At what thickness of a film with (110) faces does the minimum direct gap of Ba3ZnN2O (P4/mmm) reach 0.690 eV, within 0.020 eV? Calculations with r2SCAN in the unnamed code answer this. The settings that can be computed are 5.7, 8.6, 11.5 and 14.4 Å.

The first calculation is done at 8.6 Å. It gives 0.781 eV. The result is too high. With only one point, the direction is unknown. A second run at 11.5 Å gives 0.688 eV. The result meets the target within the tolerance. No further runs are needed.